# A target ionisation energy among films with (110) faces that contain phosphorus

Calculations with PBE in CP2K are run on 13 films with (110) faces that contain phosphorus in turn. The aim is an ionisation energy of 5.73 eV. The tolerance is 0.05 eV. Before these calculations, the structures had been relaxed with PBEsol.

Earlier calculations give the band gap for every candidate. They are listed below.

```json
[
  {"candidate": "GaAlP2(110)", "crystal structure": "I-42d", "film": "7.7 Å", "band gap (eV)": 1.32},
  {"candidate": "Al5P3N2(110)", "crystal structure": "–", "film": "10 Å, N at the surface", "band gap (eV)": 0.22},
  {"candidate": "SrCaPBr(110)", "crystal structure": "P4/mmm", "film": "9.2 Å", "band gap (eV)": 0.86},
  {"candidate": "Al5As2P3(110)", "crystal structure": "–", "film": "10 Å, As at the surface", "band gap (eV)": 0.84},
  {"candidate": "GaP(110)", "crystal structure": "zinc blende", "film": "3.9 Å", "band gap (eV)": 1.86},
  {"candidate": "InP(110)", "crystal structure": "zinc blende", "film": "10.4 Å", "band gap (eV)": 1.07},
  {"candidate": "BP(110)", "crystal structure": "zinc blende", "film": "6.4 Å", "band gap (eV)": 0.65},
  {"candidate": "In5As3P2(110)", "crystal structure": "–", "film": "11 Å, P at the surface", "band gap (eV)": 0.68},
  {"candidate": "AlP(110)", "crystal structure": "–", "film": "10 Å, P at the surface", "band gap (eV)": 1.02},
  {"candidate": "AlGaInP3(110)", "crystal structure": "C222_1", "film": "15.9 Å", "band gap (eV)": 0.73},
  {"candidate": "In3As2P(110)", "crystal structure": "–", "film": "13 Å, P at the surface", "band gap (eV)": 0.59},
  {"candidate": "GaInP2(110)", "crystal structure": "I-42d", "film": "8.0 Å", "band gap (eV)": 1.33},
  {"candidate": "Mg2P2O7(110)", "crystal structure": "C2/m", "film": "15.0 Å", "band gap (eV)": 4.94}
]
```

Earlier results for films with (110) faces that contain phosphorus show that those with a larger band gap mostly have a higher ionisation energy. This guides the choice of candidates.

1. Candidate one is AlGaInP3(110). It yields 5.22 eV.
2. The target is higher than this result. The next choice is GaInP2(110), whose band gap is larger, at 1.33 eV. It gives 5.36 eV.
3. The value is too low. GaP(110) is calculated next, because its band gap of 1.86 eV is larger. The result is 5.69 eV.

This is the crystal the search was looking for. It was found after three runs.